For AlCuTe2 (P3m1), I'm looking for the biaxial strain in the (0001) plane that gives a density of 5.313 g/cm³ ± 0.008 g/cm³, using LDA in CP2K. Calculations were possible at -1, -0.5, 0, +0.5 and +1 %, and at no other settings.

First run at 0 %: 5.388 g/cm³. Stretching a crystal usually lowers its density. Given that the value is too high, +0.5 % is the sensible next setting, and it gives 5.351 g/cm³.

The last two runs, joined by a straight line, hit the target at roughly +1.01 %. +1 % is the nearest setting I can use, and it gives 5.313 g/cm³. This one is inside the tolerance, and the search ends with three runs.

The table below lists every run so far, oldest first.

<table>
<tr><th>strain (%)</th><th>density (g/cm³)</th></tr>
<tr><td>0</td><td>5.388</td></tr>
<tr><td>0.5</td><td>5.351</td></tr>
<tr><td>1</td><td>5.313</td></tr>
</table>